**A search over the pressure for a wanted minimum direct gap of Na2GaCoO4 (P-3m1)**

The aim of this experiment is to find the pressure at which Na2GaCoO4 (P-3m1) has a minimum direct gap of 1.295 eV, with a tolerance of 0.009 eV. The runs use PBE in VASP. Within this protocol, a run can be made at each of 0, 5, 10, 15 and 20 GPa, and at no setting outside this list.

The first run, at 0 GPa, gives 1.119 eV. At the outer end of the range, the first run fell short of the target. This leaves one direction open, and the protocol continues with 10 GPa. The value obtained there is 1.227 eV. From the last two results a linear estimate of 16.3 GPa follows. The nearest available setting to this is 15 GPa, which gives 1.274 eV. The direction was right and the step too short, so 20 GPa is tried next and yields 1.317 eV. The search ends without a match. Between 15 GPa and 20 GPa there is no further setting, and the target of 1.295 eV lies between their results. Neither is close enough. The nearer result belongs to 15 GPa, namely 1.274 eV. Interpolating linearly, the target would be reached at about 17.4 GPa.